At which share of In replaced by Ga does the lattice parameter c of In2SeS (P-6m2) reach 15.536 Å, within 0.040 Å? Calculations with LDA in CP2K answer this. Runs can be made at 0, 25, 50, 75 and 100 % only.

The search starts at 25 %. This gives 16.140 Å. The result is too high. A second run at 50 % shows the direction. It gives 15.962 Å.

The direction was right, but the step was too short. A run at 75 % follows. The result is 15.777 Å. The last step went the right way but not far enough. The next run is at 100 %, further on. It gives 15.541 Å. This is close enough to the target. The search took four runs in all.

A full list of the runs follows. The table keeps the order in which they were made.

| share replaced (%) | c (Å) |
|---|---|
| 25 | 16.140 |
| 50 | 15.962 |
| 75 | 15.777 |
| 100 | 15.541 |